## Search for a wanted mean nearest-neighbour distance among crystals that contain aluminium

Which of 14 crystals that contain aluminium has a mean nearest-neighbour distance of 2.824 Å, within 0.040 Å? To answer this, the mean nearest-neighbour distance is calculated with PBE+D3(BJ) in CP2K 2026.2 for one candidate after another. The known mean atomic mass of all candidates is listed below.

```
candidate         mean atomic mass (u)
AlHO2 (Cmc2_1)                    15.0
AlPS4 (P-42c)                     31.0
AlB3N4 (Cm)                       14.4
La3AlC (Pm-3m)                    91.1
Al2GaInP4 (P3m1)                  45.3
AlCuBr2Cl2 (Cm)                   53.5
AlGaSbAs (R3m)                    73.3
AlGaSbAs (Pmm2)                   73.3
Al2GaSb3 (I-4m2)                  81.5
Al3BN4 (Cm)                       18.5
AlIn2SbN2 (P3m1)                  67.7
InAlSb2 (R3m)                     96.3
Al3InN4 (P3m1)                    31.5
AlSbO4 (P3_221)                   35.5
```

Since earlier results for crystals that contain aluminium mostly pair a higher mean atomic mass with a larger mean nearest-neighbour distance, the mean atomic mass of each candidate serves as a guide to its mean nearest-neighbour distance.

1. Starting with Al2GaSb3, the calculated mean nearest-neighbour distance is 2.665 Å.
2. This is too low, so the next candidate has a higher mean atomic mass: La3AlC, whose mean atomic mass is 91.1 u. It gives 2.801 Å.

This is the crystal the search was looking for.